In this example we wanted to know at which share of Zn replaced by Cd the volume per atom of ZnS (wurtzite) reached 24.0 Å³, within 0.3 Å³. We answered this with Stillinger-Weber calculations in LAMMPS. We could only run calculations at 0, 33.3, 66.7, 83.3 and 100 %, so we limited the search to these settings.

As a starting point we chose 33.3 %. The result was 21.3 Å³. The value was below the target, but a single run did not show the direction to move in. We tried 66.7 % next and got 23.0 Å³. Using a linear estimate from the last two runs, we expected the target at about 86 %. The run at 83.3 %, the nearest available setting, gave 23.9 Å³. The value lay within the tolerance, and the search was complete after three runs.

The following table summarizes each run described above, from the first to the last.

| share replaced (%) | volume per atom (Å³) |
|---|---|
| 33.3 | 21.3 |
| 66.7 | 23.0 |
| 83.3 | 23.9 |